Among 10 crystals that contain vanadium, one with a Young's modulus of 406.02 GPa (tolerance 10.00 GPa) is sought. Each candidate is calculated separately, SevenNet-l3i5 in SevenNet. Earlier calculations give the formation energy of each candidate:

| candidate | structure | formation energy (eV/atom) |
|---|---|---|
| Zr3HfV2Re6 | P3m1 | -0.39 |
| Ta2VCN2 | P3m1 | -0.76 |
| VCoNiSi6 | I4mm | -0.38 |
| TiV3Mn4B4 | Amm2 | -0.53 |
| TiV4CN4 | P3m1 | -1.07 |
| V3Mo | P4/mmm | -0.06 |
| VCo2PtSi2 | P2_1/m | -0.60 |
| V2W3C2N3 | Pm | -0.52 |
| ZrHfVRe3 | P6_3mc | -0.40 |
| HfV2C3 | C2/m | -0.55 |

Among crystals that contain vanadium, a higher formation energy has mostly gone with a lower Young's modulus in earlier results. The search uses this to pick candidates.

The first candidate is Ta2VCN2. Its Young's modulus comes out as 358.75 GPa. Too low, so a crystal with a lower formation energy is next: TiV4CN4 (formation energy -1.07 eV/atom). It gives 401.08 GPa. The result is close enough to 406.02 GPa, and the search ends with this crystal.